# Crystals of space group Cmc2_1 that contain nitrogen: selection by band gap

Objective: a band gap of 1.0 eV ± 0.1 eV among 8 crystals of space group Cmc2_1 that contain nitrogen. Method: PBEsol in the unnamed code, one candidate per run. Starting point: volume per atom per candidate, from earlier calculations.

```
candidate  volume per atom (Å³)
ScAl3N4                    11.3
Y2AlN3                     14.6
GaAl3N4                    10.7
AlIn2N3                    13.6
ScAl2N3                    11.5
VZn2N3                     11.3
Zn2SbN3                    12.8
Ga2InN3                    12.6
```

Earlier results for crystals of space group Cmc2_1 that contain nitrogen show that those with a larger volume per atom mostly have a smaller band gap. This guides the choice of candidates.

The search begins with Zn2SbN3, for which the result is 0.2 eV.

The result is too low. ScAl2N3, with a smaller volume per atom (11.5 Å³), follows and gives 2.9 eV.

The last two results, joined by a straight line, point to a volume per atom of roughly 12.4 Å³. Next: Ga2InN3 (12.6 Å³), result 1.0 eV.

This crystal meets the target, and no further candidates need to be checked.